### Screening crystals of space group P-43m by elastic constant C12

Using MACE-MPA-0 in MACE, we go through 14 crystals of space group P-43m one at a time, looking for an elastic constant C12 of 95 GPa within 6 GPa. The table lists the volume per atom of each candidate, as known from earlier calculations.

```json
[
  {"candidate": "NaLi4Ag3S4", "volume per atom (Å³)": 18.740},
  {"candidate": "B4PN3", "volume per atom (Å³)": 7.618},
  {"candidate": "Ga3In5Au4", "volume per atom (Å³)": 23.223},
  {"candidate": "Ge7Sn", "volume per atom (Å³)": 24.681},
  {"candidate": "In7Ag4Sn", "volume per atom (Å³)": 25.415},
  {"candidate": "TiNb3O8", "volume per atom (Å³)": 10.793},
  {"candidate": "Ca3ZnO4", "volume per atom (Å³)": 16.695},
  {"candidate": "In7Au4Sn", "volume per atom (Å³)": 25.109},
  {"candidate": "GaIn3Sb4", "volume per atom (Å³)": 34.424},
  {"candidate": "Na3CuBr4", "volume per atom (Å³)": 32.672},
  {"candidate": "In7Cu4Sn", "volume per atom (Å³)": 22.067},
  {"candidate": "GaB3P4", "volume per atom (Å³)": 13.461},
  {"candidate": "Ge4SnPb3", "volume per atom (Å³)": 31.269},
  {"candidate": "Ga3In5Ir4", "volume per atom (Å³)": 20.395}
]
```

For crystals of space group P-43m, earlier results suggest a simple rule: a larger volume per atom mostly means a lower elastic constant C12. We follow it here. The first candidate, Ge7Sn, comes out at 49 GPa. That is too low, so next we take a crystal with a smaller volume per atom: NaLi4Ag3S4, whose volume per atom is 18.740 Å³. It gives 32 GPa. NaLi4Ag3S4 does not follow the rule of thumb, as its result lies further from the target. So the volume per atom alone does not settle it, and we continue. Since the result is below the target, we pick TiNb3O8, with a smaller volume per atom of 10.793 Å³. Result: 186 GPa. A straight line through the last two results puts the target at a volume per atom of about 15.489 Å³. Of those left, Ca3ZnO4 comes nearest (16.695 Å³), and it gives 65 GPa. A linear estimate from the last two results points to a volume per atom of roughly 15.232 Å³. The closest remaining candidate is GaB3P4, at 13.461 Å³, which gives 95 GPa. So this is the crystal we wanted, and the search ends here.